Our aim is a mean nearest-neighbour distance of 2.4467 Å for ZnCdSeS (P3m1), within 0.0010 Å, by choosing the biaxial strain in the (0001) plane. We find the right setting through PBEsol calculations done with SIESTA 5.4.2. Calculations can be run only at the settings -2.25, -1.5, -0.75 and 0 %.

A first run at 0 % gives a value of 2.4537 Å.

We know that stretching a crystal usually moves its atoms apart. With the current value too high, this points to -0.75 % as the next setting, and the run there gives 2.4463 Å. This is within the tolerance, so the search ends here.